Our task is to find a crystal. It should have an effective electron mass of 0.20 mₑ, within 0.02 mₑ. The candidates are 13 crystals of three elements, and we calculate them one by one with LDA in FLEUR. Keep in mind how the structures were prepared. They were relaxed earlier with r2SCAN.

Before we start, let us look at what is known. Earlier calculations provide the band gap of each candidate. The table lists them.

| candidate | band gap (eV) |
|---|---|
| GaTlS2 (I4/mcm) | 0.6 |
| ThBrN (P4/nmm) | 2.5 |
| Sr2NCl (R-3m) | 1.8 |
| LaAlO3 (R-3c) | 3.8 |
| CaZrO3 (cubic perovskite) | 3.2 |
| YIn2N3 (C2/c) | 0.9 |
| Al4As3P (P-43m) | 1.2 |
| SrTiO3 (cubic perovskite) | 1.8 |
| HfCdN2 (I4_1/amd) | 0.6 |
| CaTiO3 (cubic perovskite) | 1.8 |
| AlGa5N6 (R3) | 2.3 |
| KPbCl3 (cubic perovskite) | 1.9 |
| Ba3GeSe4 (P4/mmm) | 1.1 |

Earlier work on crystals of three elements gives us a hint. If the band gap is larger, the effective electron mass is mostly larger as well. We follow this hint when choosing.

Our first choice is ThBrN. For it we obtain 0.79 mₑ. The result is above what we want. We turn to HfCdN2, which has a smaller band gap of 0.6 eV. Its calculation gives 0.20 mₑ. So this crystal matches the target of 0.20 mₑ. We can stop the search now.